### Locating the biaxial strain in the (001) plane at which NbAg (P4/mmm) attains a target in-plane stress

Calculations with PBEsol, performed in Quantum ESPRESSO, are used to determine the biaxial strain in the (001) plane at which the in-plane stress of NbAg (P4/mmm) equals 4.36 GPa to within 0.60 GPa. Within this study, a crystal can be evaluated at -3, -1.5, +1.5 and +3 % only.

At -3 %, the initial calculation yields -9.35 GPa. So far the value is too low. It is known that more stretching needs more tensile stress. The search therefore moves to -1.5 %, and the result is -4.19 GPa. A linear estimate from the two latest runs gives approximately +1.0 %. The nearest available setting is +1.5 %, where the result is 2.33 GPa. Drawing a straight line through the two most recent points, one expects the target at roughly +2.4 %. The run at +3 %, the nearest available setting, gives 3.94 GPa. The result at +3 %, 3.94 GPa, is sufficiently close to 4.36 GPa. In total, four runs were needed.